Which of 9 crystals of three elements has a minimum direct gap of 1.174 eV, within 0.200 eV? We calculate the minimum direct gap for one candidate at a time, with PBE in GPAW. Before these calculations we relax all structures with LDA. The mean atomic mass of every candidate is already known. The table lists it.

| candidate | mean atomic mass (u) |
|---|---|
| SiGeO4 (Cmmm) | 27.45 |
| MgZn3O4 (P3m1) | 35.56 |
| YAlO3 (R-3) | 32.78 |
| AlIn3O6 (R3) | 46.74 |
| MgSiO3 (R-3) | 20.08 |
| YTaO4 (P-4m2) | 55.64 |
| Cd2SeS (Pmn2_1) | 83.96 |
| In2AsP (P-4m2) | 83.88 |
| Al4GaSb5 (Imm2) | 78.65 |

Earlier data on crystals of three elements show a trend. Those with a higher mean atomic mass mostly have a smaller minimum direct gap. We let this trend guide the search.

The first candidate is Cd2SeS. Its minimum direct gap comes out as 0.883 eV. The result lies below the target. The next candidate needs a lower mean atomic mass. We take Al4GaSb5 (78.65 u) and get 1.258 eV. This crystal fits the target of 1.174 eV. We end the search here.